The band gap of In2SiGeO7 (Cm) depends on the biaxial strain in the (001) plane. Using LDA in SIESTA, we search for the setting that brings it to 2.371 eV, within 0.009 eV. Structural relaxation was carried out beforehand, with PBEsol. Each run must use one of the following settings: -2.25, -1.5, -0.75 and 0 %.

Starting at -1.5 %, the value comes out as 2.430 eV. This lies above the target. A second run at -0.75 % is needed to establish the direction, and it gives 2.398 eV.

From the last two runs, a linear estimate gives about -0.12 %. The next run is made at 0 %, the setting closest to it, with the result 2.352 eV. No available setting meets the tolerance. The target of 2.371 eV falls between the results for the neighbouring settings -0.75 % and 0 %, and the closest result is that of 0 %, namely 2.352 eV. Linear interpolation between the two places the target at about -0.31 %.